## Which of the silicon-doped crystals meets a target maximum gap near the Fermi level?

This study searches 15 silicon-doped crystals for a maximum gap near the Fermi level of 1.8 eV within 0.2 eV. Each candidate is evaluated in turn with HSE06 as implemented in the unnamed plane-wave code. The candidates are listed below together with their distance to the site's neighbours, as obtained in earlier calculations.

| candidate | crystal structure | defect | mean distance to neighbours (Å) |
|---|---|---|---|
| ZnCu2GeS4 | I-42m | Si-doped, cell of 40 atoms | 2.15 |
| Cu2GeO4 | I4_1/amd | Si-doped, cell of 28 atoms | 1.65 |
| ZnTe | zinc blende | Si-doped, cell of 32 atoms | 2.83 |
| La2MgGeO6 | R-3 | Si-doped, cell of 40 atoms | 1.81 |
| Cu2ZnSnS4 | I-42m | Si-doped, cell of 32 atoms | 2.17 |
| GeS2 | I-42d | Si-doped, cell of 48 atoms | 2.13 |
| In2S3 | R-3c | Si-doped, cell of 30 atoms | 2.41 |
| Y2CN2O2 | P6_3/mmc | Si-doped, cell of 42 atoms | 1.57 |
| Na3InP2O8 | C2/m | Si-doped, cell of 56 atoms | 1.63 |
| Zn2GeSnAs4 | I-4 | Si-doped, cell of 40 atoms | 2.39 |
| KPH2O4 | Fdd2 | Si-doped, cell of 32 atoms | 1.63 |
| PbTiO3 | P4mm | Si-doped, cell of 30 atoms | 2.42 |
| In7As4P3 | R3 | Si-doped, cell of 28 atoms | 2.57 |
| Ca3SnO | Pm-3m | Si-doped, cell of 40 atoms | 3.37 |
| Al4In3As7 | R3m | Si-doped, cell of 42 atoms | 2.46 |

In the case of silicon-doped crystals, earlier work shows that a larger distance to the site's neighbours is largely associated with a smaller maximum gap near the Fermi level, and the search is steered accordingly.

The first candidate, Si-doped ZnTe, gives a maximum gap near the Fermi level of 1.2 eV. As this falls short of the target, a crystal with a smaller distance to the site's neighbours is chosen next: Si-doped In7As4P3, with 2.57 Å, which gives 0.6 eV. For Si-doped In7As4P3, the value departed from the target rather than approaching it, which shows that the distance to the site's neighbours is not the sole factor. Further candidates are considered. Since the result lies below the target, the next candidate should have a smaller distance to the site's neighbours. The choice is Si-doped Cu2ZnSnS4 (2.17 Å), giving 1.5 eV. From a linear estimate through the last two points, the target should lie at a distance to the site's neighbours of approximately 2.04 Å. We therefore calculate Si-doped GeS2 (2.13 Å), the nearest remaining candidate, obtaining 3.8 eV. Since the result lies above the target, the next candidate should have a larger distance to the site's neighbours. The choice is Si-doped ZnCu2GeS4 (2.15 Å), giving 1.8 eV. As this matches the target within the tolerance, the crystal sought has been found and the search terminates.